# Dependence of the minimum direct gap of Si (diamond) on thickness of a hydrogen-capped film with (110) faces

Calculations with SIESTA 5.4.2 at the PBE level are used to find the thickness of a hydrogen-capped film with (110) faces at which Si (diamond) has a minimum direct gap of 1.238 eV ± 0.060 eV. No runs are provided outside the set 3.9, 7.7, 11.6 and 15.5 Å.

Run 1: 15.5 Å, result 0.932 eV. Result of the first run, at an extreme setting: too low. Settings on one side are therefore excluded, and 11.6 Å is run next. It gives 1.027 eV. The value moved toward the target but did not reach it, so 7.7 Å is tried next. It gives 1.267 eV. This is within the tolerance, and the search ends.